We wish to identify which of 14 crystals that contain gallium comes within 0.100 eV of a minimum direct gap of 1.791 eV. Each candidate is calculated separately in Quantum ESPRESSO 7.5 with PBEsol. The crystal structures used here had previously been relaxed with PBE.

Before we begin, we collect the known values of mean atomic mass for all candidates in a table.

```
candidate          mean atomic mass (u)
LaGa3B4O12 (R32)                  29.17
Al6GaAs6P (Imm2)                  50.87
GaAlSb2 (P-4m2)                   85.06
ScGaBN3 (P3m1)                    27.92
Al2GaInP4 (Pm)                    45.30
Al2GaBN4 (P3m1)                   23.82
Al2Ga3Sb5 (I-4m2)                 87.19
YScGaN3 (P3m1)                    40.93
AlGa5P6 (P3m1)                    46.79
YSc6GaN8 (Pmm2)                   33.78
Ga2B3PN4 (Imm2)                   25.89
Sc5GaN6 (Cm)                      31.55
ScGa3O6 (Cm)                      35.01
Sc2GaN3 (P-3m1)                   33.61
```

It helps to know a trend seen in earlier results for crystals that contain gallium: a higher mean atomic mass usually comes with a smaller minimum direct gap. We rely on this trend when picking candidates. Our starting candidate is ScGaBN3, whose minimum direct gap is found to be 2.329 eV. This is too high, so we next choose a crystal with a higher mean atomic mass: ScGa3O6, whose mean atomic mass is 35.01 u. It gives 2.440 eV. The result for ScGa3O6 has moved away from the target, contrary to the rule of thumb. This shows that the mean atomic mass is not the only factor that matters. We are above the target, so we look for a higher mean atomic mass. The choice falls on AlGa5P6, with 46.79 u, which gives 1.521 eV. A linear estimate from the last two results suggests a mean atomic mass of roughly 43.33 u. Among those left, Al2GaInP4 is the nearest, at 45.30 u. Its result is 1.258 eV. Against our expectation, Al2GaInP4 takes us further from the target. Evidently the mean atomic mass does not determine the result on its own. We are below the target, so we look for a lower mean atomic mass. The choice falls on YScGaN3, with 40.93 u, which gives 1.773 eV. This meets the target: YScGaN3 gives 1.773 eV. The search required five runs.